We want to find the biaxial strain in the (11-20) plane at which TaP (WC type) has a mean nearest-neighbour distance of 2.5225 Å, give or take 0.0020 Å. To find it, we run r2SCAN calculations in GPAW. The available settings are limited to -2.25, -1.5, -0.75 and 0 %.

Our first try is at 0 %, which gives 2.5351 Å. Our current value is too high, and stretching a crystal usually moves its atoms apart. The search therefore moves to -1.5 %, which gives 2.5103 Å. From a straight line through the previous two runs, the estimate is about -0.76 %. The next run is at -0.75 %, as near to it as we can get, giving 2.5221 Å. The result is close enough to the target, so we are done after three runs.

For reference, here are all of these runs again, in the order they were carried out.

\begin{tabular}{lr}
\hline
strain (\%) & mean nearest-neighbour distance (Å) \\
\hline
0 & 2.5351 \\
-1.5 & 2.5103 \\
-0.75 & 2.5221 \\
\hline
\end{tabular}